At which share of As replaced by P does the mean nearest-neighbour distance of Al3AgAs2Te2 (P-4m2) reach 2.516 Å, within 0.002 Å? r2SCAN calculations in the unnamed plane-wave code answer this. The entries for this crystal cover 0, 25, 50, 75 and 100 % and no other settings.

A first calculation at 25 % yields 2.531 Å.

Above target, direction unknown: a run at 50 % gives 2.515 Å.

This is within the tolerance of the target, and the search ends after two runs.